The question here is which of 13 crystals that contain phosphorus has a band gap of 8.61 eV, within 0.04 eV, with the band gap calculated for one candidate at a time at the G0W0@PBEsol level in VASP 6.6.1. All crystals were first relaxed at the PBEsol level, and these structures were then used throughout.

Listed below is the known mean atomic mass of each candidate crystal.

| candidate | structure | mean atomic mass (u) |
|---|---|---|
| Al4As3P | Pmm2 | 45.5 |
| AlInSbP | Pmm2 | 73.6 |
| Mg3AsP | P3m1 | 35.8 |
| Al2GaAsP2 | I-4m2 | 43.4 |
| AlGa3P4 | P3m1 | 45.0 |
| LiCdP | half-Heusler | 50.1 |
| Al2Ga2As3P | P-4m2 | 56.1 |
| Ga2AsP | Cm | 61.3 |
| Al2Ga2AsP3 | Amm2 | 45.2 |
| AlIn3P4 | P-4m2 | 61.9 |
| Ga2AsP | R3m | 61.3 |
| CaMg2P2 | P-3m1 | 30.1 |
| GaBP2O8 | P-4 | 22.5 |

Earlier results for crystals that contain phosphorus point to a common trend: where the mean atomic mass is higher, the band gap is mostly smaller. This relation guided the choice of candidates. Calculated first, Al2GaAsP2 has a band gap of 2.09 eV. As the result falls short of the target, the search turns to a crystal with a lower mean atomic mass, namely GaBP2O8 (22.5 u), and obtains 8.59 eV. This value matches the target of 8.61 eV within the tolerance, so this crystal is the one sought.